It is to be determined at which biaxial strain in the (001) plane a density of 5.27 g/cm³ ± 0.01 g/cm³ is obtained for In2AsP (P-4m2). LDA calculations are run in Quantum ESPRESSO 7.5 for this. The runs are restricted to -1, 0, +1 and +2 %.

A first run at -1 % gives 5.42 g/cm³.

Because stretching a crystal usually lowers its density, a value that is too high indicates on which side the next setting should lie. The setting +1 % was taken and yielded 5.32 g/cm³.

A straight line through the last two runs reaches the target at about +2.0 %. The nearest available setting, +2 %, gives 5.28 g/cm³.

Since the tolerance is satisfied, the search stops at this point, after three runs.